At which biaxial strain in the (0001) plane does the density of TiPS3 (R-3) equal 3.288 g/cm³, within 0.007 g/cm³? PBE+D3(BJ) calculations in VASP are used to answer this. Runs are available at -2, -1, 0, +1 and +2 % and at no intermediate or further settings.

The run at +1 % is the first and gives 3.177 g/cm³.

The result so far is too low. Since stretching a crystal usually lowers its density, the next run used 0 %, which gave 3.212 g/cm³.

A linear estimate based on the last two runs gives -2.2 %. This is rounded to the nearest available setting, -2 %, which gives 3.287 g/cm³.

This is within the tolerance, so the search ends after three runs.